The question addressed is at which biaxial strain in the (001) plane the volume per atom of Sn (I4_1/amd) comes to 27.344 Å³, within 0.070 Å³. It is answered with r2SCAN calculations in the unnamed code. Runs are restricted to -1, 0, +1 and +2 %.

At −1 %, a value of 27.186 Å³ is obtained in the first run.

Because stretching a crystal usually gives it more volume, and the value so far is too low, the search was moved to +1 %. A value of 27.937 Å³ was found.

Since the target falls between the values at −1 % and +1 %, the next run is made at 0 %, between them. It gives 27.560 Å³.

Between the adjacent settings −1 % and 0 % the result passes 27.344 Å³, but neither run is within the tolerance. The search therefore ends with no setting found. 27.186 Å³, for −1 %, is the closest value, and a straight line between the two results reaches 27.344 Å³ at about −0.6 %.